Target: a distance to the site's neighbours of 2.6542 Å for InSe (R3m), within 0.0030 Å. Setting: share of Se replaced by Pd. Method: r2SCAN+rVV10 in the unnamed code. Calculations are available only at 0, 7.14, 12.5 and 25 %.

We start at 25 %. This gives 2.7028 Å.
The search began at an end of the available settings. That result exceeds the target. The next candidate is 12.5 %, on the only side left. It yields 2.6648 Å.
A straight line through the last two runs reaches the target at about 9.0 %. The nearest available setting is 7.14 %. It gives 2.6558 Å.
This value is close enough to 2.6542 Å. The search is complete after three runs.

All runs described above are listed below in order.

| share replaced (%) | mean distance to neighbours (Å) |
|---|---|
| 25 | 2.7028 |
| 12.5 | 2.6648 |
| 7.14 | 2.6558 |